# Pressure and the volume per atom of V3Ag (Cu3Au type)

At which pressure does V3Ag (Cu3Au type) reach a volume per atom of 13.66 Å³, to within 0.04 Å³? This is settled by PBEsol calculations run in VASP. Available settings for the runs: 0, 2.5, 5 and 7.5 GPa, and no others.

A first run is made at 0 GPa and gives 13.95 Å³. Current result is too high, and pressure lowers the volume per atom. That points to 2.5 GPa, which comes out at 13.77 Å³.

From the last two runs, a linear estimate gives roughly 4.0 GPa. The closest setting that can be run is 5 GPa, and it yields 13.59 Å³. Outcome: nothing within tolerance. Results for the neighbouring settings 2.5 GPa and 5 GPa lie on either side of 13.66 Å³. 5 GPa comes closest with 13.59 Å³, and a straight line between the two reaches the target at about 4.0 GPa.